CsPbIBr2 (P4/mmm): setting volume per atom by strain along [110] under uniaxial stress

CsPbIBr2 (P4/mmm): the strain along [110] under uniaxial stress that gives a volume per atom of 44.538 Å³ within 0.020 Å³ is sought. Each run uses PET-MAD-S 1.6 in UPET 0.3.1. The grid of settings is fixed at -1.6, -0.8, 0, +0.8 and +1.6 %, so every run has to use one of these.

At +1.6 % the result is 45.004 Å³. Current result: too high. Because stretching a crystal usually gives it more volume, 0 % is the setting to try next. The run gives 44.776 Å³.

The last two runs put the target at about -1.67 % on a straight line. The closest setting, -1.6 %, gives 44.541 Å³. Close enough to the target of 44.538 Å³. Search finished.